Finding among crystals of space group R-3m that contain sulfur a crystal with a given minimum direct gap

The target is a minimum direct gap of 1.39 eV, within 0.04 eV, and the candidates are 8 crystals of space group R-3m that contain sulfur. Calculations with r2SCAN+D3(BJ) in VASP are run for one candidate after another. Previous calculations have determined the formation energy of each candidate. These values are collected in the table below.

\begin{tabular}{lr}
\hline
candidate & formation energy (eV/atom) \\
\hline
In2S3 & -0.796 \\
ZnGa2S4 & -0.864 \\
LiSbS2 & -0.820 \\
Bi2Te2S & -0.356 \\
P2Te2S & 0.131 \\
MgCdS2 & -1.250 \\
La2Te2S & -1.900 \\
PdPt3S8 & -0.448 \\
\hline
\end{tabular}

Earlier results for crystals of space group R-3m that contain sulfur show that those with a higher formation energy mostly have a smaller minimum direct gap. The next candidate is chosen with this in mind. The search begins with ZnGa2S4, which gives 1.71 eV. Because the value is too high, the search turns to PdPt3S8, which has a higher formation energy (-0.448 eV/atom). The calculation gives 0.68 eV. From the last two points, a straight line predicts a formation energy of roughly -0.735 eV/atom. The nearest remaining crystal is In2S3, with -0.796 eV/atom. It yields 1.41 eV. The search is complete after three runs, because this crystal matches the target within the tolerance.